# Determining the biaxial strain in the (0001) plane needed for a given volume per atom of AlGaO3 (R3)

In this example we ask at which biaxial strain in the (0001) plane the volume per atom of AlGaO3 (R3) reaches 9.93 Å³, within 0.02 Å³. We answer the question with calculations using PBE in VASP 6.6.1. In the present case, a calculation can be run at 0, +0.75, +1.5 and +2.25 % only.

At 0 %, the calculated value is 9.83 Å³. The current value is too low. From physics we expect the following: stretching a crystal usually gives it more volume. Following this, we continue with +1.5 % and obtain 10.05 Å³. A straight line through the last two results reaches the target at about +0.68 %. The nearest available setting is +0.75 %, which gives 9.94 Å³. The value agrees with the target of 9.93 Å³ within the tolerance, which concludes the search after three runs.